The target is a mean nearest-neighbour distance of 2.01 Å, within 0.03 Å. There are 15 crystals that contain titanium to choose from. Each is calculated in turn with MACE-MPA-0 in MACE 0.3.16. All candidates have a known mean atomic mass. The table gives these values.

```
candidate            mean atomic mass (u)
ZrTiO2 (P321)                        42.8
Ti3Al2MoN2 (P3m1)                    40.2
Ti2Sn3O10 (Cmm2)                     40.8
TiTa (R-3m)                         114.4
TiCo2Pt2Ge (P-6m2)                  104.8
TiNiSi2 (P4/mmm)                     40.7
ZrTiZn2O6 (C2/m)                     36.6
Hf2TiPb3O9 (P4/mmm)                  78.0
ZrHfTi2Mo2N6 (Pm)                    53.4
TiW6 (Fmmm)                         164.4
TiTaMo10 (I4/mmm)                    99.0
Ti2RuMo (P4/mmm)                     73.2
MgTi2O4 (spinel)                     26.3
TiPdPt2 (P4mm)                      136.1
Ti3C2 (R-3m)                         33.5
```

Among crystals that contain titanium, a higher mean atomic mass mostly goes with a larger mean nearest-neighbour distance. This follows from earlier results and guides the search. We start with TiPdPt2, which gives 2.73 Å. Since the value is too high, we move to a lower mean atomic mass. The candidate is ZrTiO2 (42.8 u), which gives 2.14 Å. The value exceeds the target. MgTi2O4, whose mean atomic mass is lower at 26.3 u, is calculated next. It gives 2.00 Å. This crystal meets the target. The search took three runs.